# Finding the biaxial strain in the (001) plane that gives Zn2SiGeN4 (Pc) the wanted volume per atom

This part concerns Zn2SiGeN4 (Pc). Using MACE-MPA-0 calculations in MACE, I search for the biaxial strain in the (001) plane at which its volume per atom is 11.10 Å³, give or take 0.03 Å³. I have set up calculations at -2, -1, 0, +1 and +2 % only. Settings between these values are not possible.

I started at 0 %, which gives 11.23 Å³.

The value so far was too high. Since stretching a crystal usually gives it more volume, I moved to -1 %, on the side this points to, and obtained 11.09 Å³.

Since this is within the tolerance, no further runs were needed.